## How to tune the density of Cd5SeS4 (Imm2) through the share of Cd replaced by Zn

For Cd5SeS4 (Imm2), we want to find the share of Cd replaced by Zn at which the density comes to 5.03 g/cm³, within 0.04 g/cm³. We answer this with calculations using Stillinger-Weber in LAMMPS. To answer this, we work with a short list of settings: 0, 20, 60, 80 and 100 %. No other settings can be used for the runs.

As a starting point we choose 20 %, and the calculation gives 4.93 g/cm³. The result is lower than we want, but one run cannot tell us the direction to take. We therefore make a second run at 80 %, which gives 4.50 g/cm³. If we draw a straight line through the last two results, it meets the target at roughly 6 %. We take the closest available setting, 0 %, and get 5.03 g/cm³. So the answer is 0 %, where the value is 5.03 g/cm³. We reached the target of 5.03 g/cm³ in three runs.

It helps to see all the runs side by side, so they are summarized below in the order in which they were done.

```json
[
  {"share replaced (%)": 20, "density (g/cm³)": 4.93},
  {"share replaced (%)": 80, "density (g/cm³)": 4.50},
  {"share replaced (%)": 0, "density (g/cm³)": 5.03}
]
```